Tuning the volume per atom of AgGaS2 (I-42d) by biaxial strain in the (001) plane

The aim is to find the biaxial strain in the (001) plane that gives AgGaS2 (I-42d) a volume per atom of 21.943 Å³, to within 0.030 Å³. Runs with optB88-vdW in SIESTA settle the question. Runs are available only at the following settings: -4.5, -3, -1.5 and 0 %.

At 0 %, the starting point, the result is 22.565 Å³.
At this point the value is too high. We know that stretching a crystal usually gives it more volume. Following that, the next choice is −3 %, and the result is 22.183 Å³.
From a straight line through the two latest results, the target should be reached at roughly −4.9 %. At −4.5 %, the nearest setting available, the result is 21.956 Å³.
The result lies within the tolerance, and the search is finished.